The aim is to find the biaxial strain in the (110) plane at which the in-plane stress of Ni4N (Pm-3m) comes to −3.173 GPa, within 0.300 GPa. Calculations with MACE-MPA-0 in MACE 0.3.16 are used for this. Only the settings -1, -0.5, +0.5 and +1 % are available for runs.

The initial run at +1 % gives a value of 2.978 GPa. The value obtained is too high. Physically, more stretching needs more tensile stress. The search accordingly proceeds to +0.5 %, with a result of 1.511 GPa. A linear estimate through the two latest runs gives about −1.10 %. The run at the nearest setting, −1 %, yields −3.214 GPa. The result lies within the tolerance of the target value, so the search is complete after three runs.

A summary of the runs, in the sequence in which they were made, is given below.

```
strain (%),in-plane stress (GPa)
1,2.978
0.5,1.511
-1,-3.214
```